# Search over pressure for the minimum direct gap of CuAgCl2 (P3m1)

The question was at which pressure the minimum direct gap of CuAgCl2 (P3m1) reached 1.668 eV, within 0.010 eV. It was answered with GFN1-xTB calculations in tblite 0.8.0. Runs were available for 0, 2, 4 and 6 GPa, and only for these.

Starting at 0 GPa, the calculation returned 1.690 eV. The value from the first run was too high. That run had used an extreme setting, so all remaining settings lay on one side of it, and 4 GPa came next, giving 1.598 eV. With the target between the values at 0 GPa and 4 GPa, the setting 2 GPa was chosen from between them. It gave 1.666 eV. This was within the tolerance, and the search ended after three runs.

The runs described above are listed below in the order in which they were carried out.

```
pressure (GPa)  minimum direct gap (eV)
0                                 1.690
4                                 1.598
2                                 1.666
```